**A search over strain along [100] under uniaxial stress for a target volume per atom of NiIrRu2 (Pmm2)**

Using PET-OMat-S in UPET 0.3.1, we look for the strain along [100] under uniaxial stress at which the volume per atom of NiIrRu2 (Pmm2) comes to 13.432 Å³, with a tolerance of 0.004 Å³. Our runs are limited to the settings 0, +0.5, +1 and +1.5 %.

The first run, at +1 %, gives 13.406 Å³.

So far the result is too low. We know that stretching a crystal usually gives it more volume. This points to +1.5 %, which yields 13.434 Å³. Since the value is within the tolerance, the search ends.